I am looking for a crystal among 11 crystals of two elements whose Debye temperature is 446.0 K, give or take 5.0 K. Each candidate is calculated separately with MEAM in LAMMPS.

For each candidate, the volume per atom is known from earlier calculations:

```
candidate           volume per atom (Å³)
FeNi4 (C2/m)                      11.186
CoCu3 (Cmmm)                      11.758
NiPd (P4/nmm)                     12.960
CoCu2 (fluorite)                  13.984
CoNi2 (CdI2 type)                 10.971
MnCo3 (P-6m2)                     11.268
MgAl (R-3m)                       19.884
CoNi3 (Cu3Au type)                10.988
FeCo3 (C2/m)                      11.298
MnCo (CsCl type)                  11.384
Ti7V (P-6m2)                      17.080
```

Earlier results for crystals of two elements show that those with a larger volume per atom mostly have a lower Debye temperature. This relation guides the choice among the candidates.

1. For NiPd, the first candidate, I get 354.5 K.
2. Since the result is below the target, I picked a crystal with a smaller volume per atom: CoNi3, at 10.988 Å³. It gives 488.4 K.
3. Linear estimate from the last two results: a volume per atom of about 11.612 Å³. Nearest remaining candidate: CoCu3, with 11.758 Å³. Result: 382.5 K.
4. The straight line through the last two results meets the target near a volume per atom of 11.296 Å³, so I ran FeCo3, whose volume per atom of 11.298 Å³ is the closest left. It gives 444.2 K.

That is within tolerance of the target, so this is the crystal the search was for.